Calculations with PBE in VASP were run to find the pressure that brought the change in volume per atom of ZrTaSi2 (Pmmm) to −9.076 % within 0.300 %. The calculations could be set up at 4, 8, 12 and 16 GPa and at no other settings.

The first run, at 4 GPa, gave −2.679 %.
The initial setting was at one end of the range, and the result was too high. All remaining candidates lay on one side of it. The next run used 8 GPa and gave −5.079 %.
By linear estimate from the two latest runs, the target lay near 14.7 GPa. The next run used 16 GPa and gave −9.164 %.
That value lay within the tolerance, and the search was closed.